Problem: at which biaxial strain in the (001) plane does the mean nearest-neighbour distance of LiInO (P4/mmm) reach 2.1337 Å, to within 0.0009 Å? We answer this with LDA calculations in SIESTA. Keep in mind that calculations are available only at 0, +0.5, +1 and +1.5 %, so the answer has to be one of these settings.

The calculation at 0 % comes out at 2.1270 Å. So far the result is too low. Recall that stretching a crystal usually moves its atoms apart. Following that, we try +1 % next and obtain 2.1395 Å.

Fitting a straight line to the last two results suggests +0.54 %. Rounding to the nearest available setting, we run +0.5 % and get 2.1333 Å. This meets the target of 2.1337 Å within the tolerance, so no further runs are needed.